A search of crystals of four elements for a given maximum zone-centre phonon frequency without LO shift

Among 12 crystals of four elements, which has a maximum zone-centre phonon frequency without LO shift of 236.4 cm⁻¹, within 20.0 cm⁻¹? We calculate the maximum zone-centre phonon frequency without LO shift for one candidate after another with PET-OMat-S in UPET 0.3.1.

Earlier calculations give the following values of volume per atom for the candidates.

```
candidate	structure	volume per atom (Å³)
Ta2W2Si7Ge	Imm2	14.41
Al4NiCu2Pt	Pmm2	13.37
TiNiPd2Ge2	P-6m2	14.78
In2CoAuSn6	C2	24.36
Rb2Cd2I3Cl3	P-4m2	36.72
LiIn2AgS4	I-4	24.27
MnNiPdGe	F-43m	13.66
TiVMn2O6	R3	11.20
BaHfV2O7	Imma	12.56
Y2AlGa3N6	P3m1	11.19
TiCo6Si2Ge4	P-6m2	12.55
CaZrSi2Pb2	Imm2	25.74
```

Earlier results for crystals of four elements show that those with a larger volume per atom mostly have a lower maximum zone-centre phonon frequency without LO shift. This guides the choice of the next candidate.

For Al4NiCu2Pt, the first candidate, the calculation gives 328.3 cm⁻¹. The value exceeds the target, so the choice moves to a larger volume per atom. TiNiPd2Ge2 (14.78 Å³) gives 271.1 cm⁻¹. This result is too high. A crystal with a larger volume per atom is tried next. That is LiIn2AgS4, with a volume per atom of 24.27 Å³. It gives 336.0 cm⁻¹. The result for LiIn2AgS4 moved away from the target, against the rule of thumb. The volume per atom is therefore not the only factor. The search continues. Result too high. Moved to a larger volume per atom with CaZrSi2Pb2 (25.74 Å³): 351.6 cm⁻¹. This departs from the rule of thumb, since the result for CaZrSi2Pb2 moved away from the target. The volume per atom is not all that counts. The search continues. With the result above the target, Rb2Cd2I3Cl3 is chosen for its larger volume per atom of 36.72 Å³. It gives 228.0 cm⁻¹. The condition is satisfied, and the search is complete after five runs.